Dependence of the lattice parameter a of Zn (hcp) on share of Zn replaced by Mg

A search was made for the share of Zn replaced by Mg that brought the lattice parameter a of Zn (hcp) to 3.1831 Å, within 0.0200 Å, using calculations with r2SCAN in GPAW 26.7.0. Runs were possible only at the following settings: 0, 25, 87.5 and 100 %.

The search began at 25 %, where the result was 2.8818 Å. Being too low, the result called for a second run, since one run alone did not indicate the direction. At 87.5 %, the value was 3.1284 Å. Since the last step had not gone far enough, the next run was made beyond it, at 100 %, yielding 3.1902 Å. This met the target of 3.1831 Å within the tolerance, and no further runs were made.